Using r2SCAN+D4 in VASP, we work through 10 crystals of four elements, one at a time, in search of an effective hole mass of 0.57 mₑ within 0.01 mₑ. We use crystal structures that were relaxed beforehand with PBE+D3(BJ). Earlier calculations give the band gap of each candidate, as the following table lists.

| candidate | structure | band gap (eV) |
|---|---|---|
| InSb3Se3S3 | R3m | 0.354 |
| Bi2Sb2Te3Se3 | Cm | 0.391 |
| BiSbTeSe2 | R3m | 0.569 |
| Bi5SbTe5Se4 | Cm | 0.317 |
| LuAgH2F2 | R3m | 2.273 |
| GaInTeSe | P-6m2 | 0.669 |
| In6TeSe4S | Cm | 0.779 |
| Sb4Te4SeS | Pm | 0.413 |
| Al8Te3Se3S2 | P3m1 | 1.006 |
| AlInSeS | Pm | 1.530 |

Among crystals of four elements, a larger band gap mostly goes with a larger effective hole mass, according to earlier results. The search uses this to pick the next candidate.

1. The search starts at Al8Te3Se3S2, whose effective hole mass is 0.33 mₑ.
2. The result is too low. A larger band gap points to AlInSeS, with 1.530 eV, and the calculation gives 0.42 mₑ.
3. Since the result is too low, the next candidate has a larger band gap. We choose LuAgH2F2 (2.273 eV) and obtain 0.57 mₑ.

The result matches the target within the tolerance, which identifies this crystal as the one sought.